Among 14 crystals that contain zinc, a transverse speed of sound of 3.4 km/s (tolerance 0.1 km/s) is sought. Each candidate is calculated in turn with LDA using the unnamed code. Previously calculated volume per atom for each candidate:

```
candidate             volume per atom (Å³)
ZnCdTe2 (P-4m2)                       29.8
Zn2Ge (antifluorite)                  16.8
ZnIn2O4 (spinel)                      12.3
ZnCdO2 (P3m1)                         13.3
Zn5CdO6 (P3m1)                        11.9
Zn2Si (antifluorite)                  15.8
Zn5CdS5O (P3m1)                       18.1
CaZnO2 (P3m1)                         13.8
ZnCd3Te4 (P-43m)                      31.3
ZnFe2Co4Si (P4/nmm)                   10.5
Zn5CdS6 (P3m1)                        19.4
Zn2TeSe (P-4m2)                       24.2
ZnFe2Co4Si (P4/mmm)                   10.5
MgZnAl4O8 (F-43m)                      9.2
```

Earlier results for crystals that contain zinc show that those with a larger volume per atom mostly have a lower transverse speed of sound. This guides the choice. The search starts with ZnCd3Te4, which gives 1.7 km/s. To bring the value up, Zn5CdS5O is taken next, with a smaller volume per atom of 18.1 Å³. It gives 2.1 km/s. Too low. The next choice is MgZnAl4O8, whose volume per atom is smaller at 9.2 Å³. It yields 5.0 km/s. The straight line through the last two results reaches the target at a volume per atom of about 14.1 Å³, and CaZnO2 (13.8 Å³) is closest among those left. It gives 2.4 km/s. Linear estimate: volume per atom about 12.0 Å³. Nearest remaining candidate: Zn5CdO6, at 11.9 Å³. Result: 2.4 km/s. The result falls short of the target. Next is a crystal with a smaller volume per atom, ZnFe2Co4Si (P4/nmm) (10.5 Å³), which gives 3.4 km/s. This is the crystal sought, and the search ends.